At which biaxial strain in the (001) plane does the band gap of BiSbS3 (C2) reach 0.73 eV, within 0.01 eV? Calculations with PBEsol in VASP answer this. We can run at 0, +1, +2 and +3 %. No other settings are possible.

First run: at +3 %, the value is 0.90 eV. The first run sat at the edge of the available settings. Its value came out too high. All remaining candidates lie on one side, and +2 % is next. It yields 0.84 eV.

Drawing a straight line through the last two results gives about +0.2 %. The nearest setting we can use is 0 %. There the value is 0.73 eV. This result meets the target. The search stops after three runs.